Calculations with MACE-MPA-0 in MACE are run on 12 crystals that contain sodium, one after the other, until one has an elastic constant C12 of 74 GPa within 4 GPa. For each candidate, the formation energy from earlier calculations is shown in the table.

```
candidate,structure,formation energy (eV/atom)
NaLaTi2O6,Fm-3m,-3.1558
NaLu2CuO4,I-4m2,-2.7089
Na2SeO,P31m,-1.0614
Na6GeSe,P-6m2,-0.3748
Na4RhO4,I4/m,-1.3108
Na4ZnAsP,R3m,-0.4042
NaSnP,P4/nmm,-0.0582
NaLi3Nb2Sb2O12,R3,-2.1916
NaNbO3,R-3,-2.5933
NaLaPb2O6,P4/mmm,-1.6878
Na2TeO,P31m,-1.0463
KNa2PS4,I-42m,-0.9339
```

The choice is guided by earlier results for crystals that contain sodium. In these, the elastic constant C12 is mostly lower where the formation energy is higher.

First candidate: Na2SeO. Result: 8 GPa. The value is below the target, so we pick a lower formation energy. NaLi3Nb2Sb2O12 has −2.1916 eV/atom and gives 51 GPa. A straight line through the last two results puts the target at a formation energy of about −2.7961 eV/atom. Of those left, NaLu2CuO4 is nearest, with −2.7089 eV/atom. It gives 177 GPa. Drawing a straight line through the last two results gives a formation energy near −2.2860 eV/atom. Next is NaNbO3, with −2.5933 eV/atom. It gives 75 GPa. This meets the target of 74 GPa. The search ends here.